**Si7Ge9 (P3m1): mean nearest-neighbour distance against biaxial strain in the (10-10) plane**

We search for the biaxial strain in the (10-10) plane that brings the mean nearest-neighbour distance of Si7Ge9 (P3m1) to 2.426 Å. The tolerance is 0.001 Å. All runs use PBE in VASP 6.6.1. Calculations can be done for 0, +0.5, +1 and +1.5 % and for no other setting.

We start at 0 %. The result is 2.413 Å.

So far the result is too low. Since stretching a crystal usually moves its atoms apart, the next run uses +0.5 %. The result is 2.418 Å.

A linear estimate from the last two runs points to about +1.30 %. We run at +1.5 %, the closest setting available. The result is 2.426 Å.

The result lies within the tolerance. No further runs are needed.